At which pressure does the isotopically pure lattice thermal conductivity at 300 K of SrZn2P2 (P-3m1) come to 14.22 W/(m K), within 0.40 W/(m K)? We answer this with PBEsol calculations in VASP. Runs are available at 0, 3, 6 and 12 GPa and at no other setting.

Our first run uses 0 GPa and returns 9.34 W/(m K). With the first run at an end setting already too low, the search continues in the one direction left open. It tries 3 GPa and obtains 12.03 W/(m K). A straight line through the two latest points meets the target near 5.4 GPa. At 6 GPa, the closest available setting, we obtain 14.16 W/(m K). The result lies within the tolerance, which ends the search after three runs.